The aim is a mean nearest-neighbour distance of 2.8109 Å (tolerance 0.0020 Å) for ZrTiTe4 (single layer), to be reached by varying the biaxial strain in its plane. Calculations use PET-OMat-S in UPET. Calculations are available only at -3, -1.5, 0, +1.5 and +3 %.

The search begins at 0 %, with a result of 2.8205 Å.

The value obtained so far is too high. It is known that stretching a crystal usually moves its atoms apart, so the search moves to -1.5 % and obtains 2.8120 Å.

The search is complete after two runs, since this value matches the target within the tolerance.